The question here is which biaxial strain in the (001) plane brings the in-plane stress of LaTaPb2O6 (C2/m) to −3.73 GPa, within 0.30 GPa. I ran PBEsol in VASP 6.6.1 to find it. The available runs cover -2.4, -1.2, +1.2 and +2.4 % and nothing in between.

Starting at +1.2 %, I obtain 1.50 GPa. At this point the value was too high, and it is known that more stretching needs more tensile stress. Following that, I tried −1.2 %, which gave −1.77 GPa. A straight line through the last two runs reaches the target at about −2.6 %. The nearest setting available is −2.4 %, which gives −3.76 GPa. This lies close enough to the target of −3.73 GPa, and I stopped after three runs.